Tuning the Fermi velocity of LaInAg2 (Heusler) by varying the biaxial strain in the (110) plane

Using VASP 6.6.1 with LAK, we search for the biaxial strain in the (110) plane at which the Fermi velocity of LaInAg2 (Heusler) equals 6.692 ×10⁵ m/s within 0.020 ×10⁵ m/s. Before these calculations, all structures were relaxed using PBE. Calculations are possible at 0, +0.75, +1.5 and +2.25 %, but not at any setting in between.

Starting at 0 %, we obtain 6.793 ×10⁵ m/s.
At the extreme setting the value is too high. With no setting further out to try, the search has to continue on the opposite side, and +0.75 % is the next candidate. Its result is 6.678 ×10⁵ m/s.
The target of 6.692 ×10⁵ m/s is met within the tolerance, and the search ends here.